## Effect of pressure on the minimum direct gap of Mg3Zn2O5 (R-3m)

The pressure at which Mg3Zn2O5 (R-3m) attains a minimum direct gap of 2.339 eV, within 0.010 eV, is sought through calculations with PBE in FLEUR. The runs are restricted to 0, 2, 4 and 8 GPa.

The search starts at 0 GPa, with 2.267 eV.

Since the result at the extreme setting was already too low, the search continues on the one remaining side with 2 GPa, which gives 2.334 eV. The target of 2.339 eV is thus met within the tolerance.